Calculations with r2SCAN in GPAW were performed for one candidate at a time, in order to identify among 8 crystals that contain silicon one whose minimum direct gap is 1.35 eV, within 0.20 eV. Before the present calculations, all structures had been relaxed using PBEsol. Each candidate's mean atomic mass, known beforehand, is shown below.

| candidate | structure | mean atomic mass (u) |
|---|---|---|
| Mg2SiO4 | spinel | 20 |
| Si3Ge | R3m | 39 |
| Si3N4 | P31c | 20 |
| GeSiC2 | P6_3mc | 31 |
| CrSi2 | P6_222 | 36 |
| SiSnC2 | P6_3mc | 43 |
| TiSi2SnO8 | P3 | 29 |
| LaNbSi2O8 | I-4m2 | 35 |

Earlier results for crystals that contain silicon show that those with a higher mean atomic mass mostly have a smaller minimum direct gap. This relation was used to guide the choice of candidates.

The first candidate is TiSi2SnO8, whose minimum direct gap was calculated as 4.19 eV. A crystal with a higher mean atomic mass was needed after this high value, and Si3Ge, at 39 u, was calculated, giving 1.47 eV. Since the result corresponds to the target of 1.35 eV, this crystal was taken as the one sought.